## Search for the biaxial strain in the (0001) plane that gives La2O3 (P-3m1) a target mean nearest-neighbour distance

At which biaxial strain in the (0001) plane does La2O3 (P-3m1) have a mean nearest-neighbour distance of 2.407 Å? A deviation of up to 0.003 Å is accepted. The search uses PET-OMat-S+D3(BJ) calculations run in UPET. No runs can be made at settings other than -3, -1.5, 0, +1.5 and +3 %.

The search starts at 0 %. The result is 2.429 Å.

The current value is too high. It is known that stretching a crystal usually moves its atoms apart. The next setting is chosen on that basis. The run uses -1.5 %. It gives 2.407 Å.

The tolerance is met. The search concludes with two runs in total.